### Shear strain between [001] and [100] as a control on the mean nearest-neighbour distance of Ni6SbTe2 (I4mm)

For Ni6SbTe2 (I4mm), the goal is a mean nearest-neighbour distance of 2.506 Å within 0.001 Å, and the shear strain between [001] and [100] that gives it is sought through PBEsol calculations in VASP 6.6.1. The available settings were limited to 0, +1.12, +2.25 and +3.38 %.

A first run is made at +2.25 % and gives 2.511 Å. A second run at +1.12 % is needed, because the value is too high and one point alone does not show the direction. It gives 2.516 Å. According to a straight line through the two latest runs, the target should be met near +3.4 %. The nearest setting, +3.38 %, gives 2.506 Å. With this value inside the tolerance, the search stops after three runs.